## Tuning the minimum direct gap of ZnO (P4_2/mnm) by pressure

The aim is to find the pressure at which the minimum direct gap of ZnO (P4_2/mnm) reaches 1.073 eV, within 0.006 eV. Calculations with LDA in SIESTA are used to answer this. Runs can be carried out at 0, 1.5, 3, 4.5 and 6 GPa, and at no other settings.

At 0 GPa, the initial calculation yields 1.047 eV. Because the opening run at the extreme end of the range already produced a value below the target, the search could move in one direction only. At 3 GPa the result was 1.103 eV. Drawing a straight line through the two most recent results puts the target near 1.4 GPa. The closest setting that can be used, 1.5 GPa, yields 1.074 eV. In total three runs were needed, as this result falls within the tolerance.